Which share of Ga replaced by Al gives Ga5Sb2As3 (R3m) the wanted lattice parameter a

Search log for Ga5Sb2As3 (R3m): which share of Ga replaced by Al gives a lattice parameter a of 4.174 Å, with a tolerance of 0.001 Å? Each point is a MACE-MPA-0 calculation in MACE. Available settings for the runs: 0, 40, 60, 80 and 100 %, and no others.

Starting point 60 % yields 4.176 Å.

The value lies above the target. Since one run cannot tell which direction helps, a second is made at 80 %, with 4.173 Å. This meets the tolerance. Search finished.